The question is which pressure brings the maximum zone-centre phonon frequency without LO shift of Ga2TeSe (R3m) to 325 cm⁻¹, with a tolerance of 2 cm⁻¹. It is answered with PBE+D3(BJ) calculations in VASP. The available settings are limited to 0, 2, 4 and 8 GPa.

The search begins at 0 GPa, which gives 288 cm⁻¹. Starting from an extreme setting gave a value that is too low. That leaves settings on one side only, and the next run, with 2 GPa, gives 298 cm⁻¹. A linear estimate based on the last two runs gives roughly 7.4 GPa. The next run uses 8 GPa, nearest to that, and yields 325 cm⁻¹. With this result the target of 325 cm⁻¹ is met within the tolerance, after three runs in total.